The biaxial strain in the (0001) plane at which the volume per atom of SiGe (R-3m) attains 21.58 Å³, to within 0.06 Å³, is to be determined. For this purpose, calculations are carried out with SevenNet-l3i5 using SevenNet. The settings open to calculation are restricted to -2, -1, 0, +1 and +2 %.

The starting point is 0 %, for which 21.90 Å³ is found. The value obtained so far is too high. Since stretching a crystal usually gives it more volume, the next run is made at -1 %, which gives 21.61 Å³. Since this falls within the tolerance, the search is complete, two runs having been made.